We search 12 crystals of space group Cmmm that contain fluorine for one with a volume per atom of 10.510 Å³ to within 0.300 Å³. Candidates are calculated one after another using SevenNet-0 in SevenNet. The mean atomic mass of each candidate is already known and is listed below.

```
candidate  mean atomic mass (u)
Na2PrTe2F                  76.8
Cu2AgF4                    44.4
NiCuF4                     33.0
K2BiSbF12                  39.8
K2AgF4                     37.4
Li2AgF4                    28.2
LiNiF4                     23.6
CoNiF4                     32.3
Mg3CdF8                    28.1
Na2AgF4                    32.8
FeNiF4                     31.8
MgZnF4                     27.6
```

Earlier results for crystals of space group Cmmm that contain fluorine show a tendency for the volume per atom to be larger when the mean atomic mass is higher. This is used to guide the selection.

For FeNiF4, the first candidate, the volume per atom comes out as 12.146 Å³. This is too high, so a crystal with a lower mean atomic mass comes next: Mg3CdF8, whose mean atomic mass is 28.1 u. It gives 12.432 Å³. Contrary to the rule of thumb, Mg3CdF8 takes the result further from the target. The mean atomic mass evidently does not decide alone, and we continue. With the result above the target, we continue with LiNiF4, whose mean atomic mass is lower at 23.6 u. It gives 10.670 Å³. This value agrees with the target of 10.510 Å³ within the tolerance, so this crystal is the one looked for.